# Steering the volume per atom of CuBiSeCl2 (Cmcm) with the biaxial strain in the (001) plane

At what biaxial strain in the (001) plane does the volume per atom of CuBiSeCl2 (Cmcm) reach 22.648 Å³, within 0.040 Å³? Calculations with r2SCAN+D3(BJ) in VASP answer the question. Runs were possible at a fixed set of values, namely 0, +0.8, +1.6 and +2.4 %.

We start at +1.6 %. The result is 23.121 Å³.

A known effect guides the next step: stretching a crystal usually gives it more volume. The value so far is too high. So the search moves to +0.8 %. That run gives 22.870 Å³.

By a linear estimate, the target lies near +0.09 %. The next run uses the closest setting, 0 %. It returns 22.624 Å³.

The value falls within the tolerance. With three runs, the search is complete.